The task is to find, among 11 crystals that contain strontium, a crystal with a formation energy of -0.5126 eV/atom, to within 0.0900 eV/atom. Each candidate is calculated separately with PBEsol in VASP.

We start from values found in earlier calculations. The following table gives the mean nearest-neighbour distance for each candidate.

| candidate | mean nearest-neighbour distance (Å) |
|---|---|
| SrCaCd4Sb4 (P-3m1) | 2.9459 |
| SrYGaO4 (I4mm) | 2.0551 |
| Sr2CrSnO6 (Fm-3m) | 2.0894 |
| SrLiO2 (P4/mmm) | 2.1110 |
| Ba2SrPbO (P4/mmm) | 2.8760 |
| SrAlSn (P6_3/mmc) | 2.9287 |
| BaSr3CaO5 (Cm) | 2.4672 |
| Sr2HfFeO6 (Fm-3m) | 2.0646 |
| Sr2SbCl (P3m1) | 3.0289 |
| Sr4Ta2AlGaO12 (P4/m) | 2.0849 |
| SrMg2As2 (P-3m1) | 2.7701 |

Earlier results for crystals that contain strontium show that those with a larger mean nearest-neighbour distance mostly have a higher formation energy. We use this to guide the choice.

1. We start the search with SrMg2As2 and obtain -0.9601 eV/atom.
2. Too low. To bring the value up, we move to a larger mean nearest-neighbour distance. The next candidate is SrCaCd4Sb4 with 2.9459 Å, and it gives -0.4761 eV/atom.

The result lies within the tolerance, so we have found the crystal we wanted after two runs.